## Finding the strain along [001] under uniaxial stress that gives Ba3SrNi4O8 (Imm2) the wanted uniaxial stress

I need the strain along [001] under uniaxial stress at which Ba3SrNi4O8 (Imm2) has a uniaxial stress of 0.954 GPa, with a tolerance of 0.100 GPa. To find it I ran PET-OMat-S calculations in UPET at several settings. Runs are available only at -1, -0.5, +0.5 and +1 %.

The first run, at −1 %, gives −1.073 GPa.

It is known that more stretching needs more tensile stress. The value I have is too low, so I stepped to +0.5 % on the appropriate side and obtained 0.382 GPa.

A linear estimate from the last two points puts the target near +1.09 %. I ran the closest setting, +1 %, and got 0.913 GPa.

This value is acceptable, and I stopped the search.